**Picking a crystal by bulk modulus from crystals that contain magnesium**

Question: which of the 10 crystals that contain magnesium has a bulk modulus of 161.04 GPa, within 4.00 GPa? I calculate the bulk modulus with SevenNet-0 in SevenNet 0.13.0, one candidate at a time.

For each candidate the formation energy is already known from earlier calculations, as follows.

```
candidate,structure,formation energy (eV/atom)
Mg6ZnSe7,R-3m,-1.10
Li2MgAg,Pmmm,-0.14
MgAl2O4,Imma,-2.97
Mg2SeSO8,Amm2,-1.71
MgTiO3,C2/m,-2.95
Mg2Ag,I4/mmm,-0.16
MgAg4Sn,F-43m,-0.05
MgHfTiO5,Amm2,-3.18
Mg6Zn3CdO10,Pm,-2.12
MgHfZnSnO6,R3,-2.39
```

Among crystals that contain magnesium, a higher formation energy has mostly gone with a lower bulk modulus in earlier results, so I let the formation energy guide my choice. The first crystal I calculate is MgAl2O4, with a bulk modulus of 188.68 GPa. Since the value is too high, I pick MgHfZnSnO6, whose formation energy is higher at -2.39 eV/atom. Result: 160.57 GPa. That is within tolerance: MgHfZnSnO6 gives 160.57 GPa. Total: two runs.